### Finding the strain along [001] under uniaxial stress that gives SrTe (rock salt) a desired minimum direct gap

Suppose we need the minimum direct gap of SrTe (rock salt) to be 2.44 eV, within 0.01 eV. Calculations with PW91 in GPAW 26.7.0 tell us which strain along [001] under uniaxial stress achieves this. Calculations are available only at the following settings: -3, -2, -1 and 0 %.

The first run, at 0 %, gives 2.52 eV. Starting at the limit of the range, the first run gave too high a value. The remaining settings all lie on one side of it. Of these, -1 % comes next. Its run gives 2.49 eV. Drawing a straight line through the two most recent results, the target lies at roughly -2.7 %. At the nearest setting, -3 %, the result is 2.44 eV. This is within the tolerance, so the search ends here after three runs.

For reference, all of the runs discussed so far are collected in the following table in the order in which they were made.

| strain (%) | minimum direct gap (eV) |
|---|---|
| 0 | 2.52 |
| -1 | 2.49 |
| -3 | 2.44 |